This section describes a search: at which share of Au replaced by Pd does the volume per atom of CuAuSn2 (R3) come to 19.112 Å³, within 0.070 Å³? The calculations were done with PBEsol, using VASP. For this question the available settings are 0, 33.3, 66.7 and 100 %. Intermediate values cannot be run.

The first run, at 0 %, gives 20.466 Å³. Because the first run already sat at the end of the range and came out too high, every remaining setting lies on one side of it. We therefore continued with 66.7 % and obtained 19.466 Å³. Drawing a straight line through the last two results, we expect the target at about 90 %. The nearest setting we can use is 100 %, and it gives 19.104 Å³. That is close enough to the target of 19.112 Å³, and the search stops after three runs.

Below, the same runs are set out in a single table, in the order in which they were carried out.

```
share replaced (%)	volume per atom (Å³)
0	20.466
66.7	19.466
100	19.104
```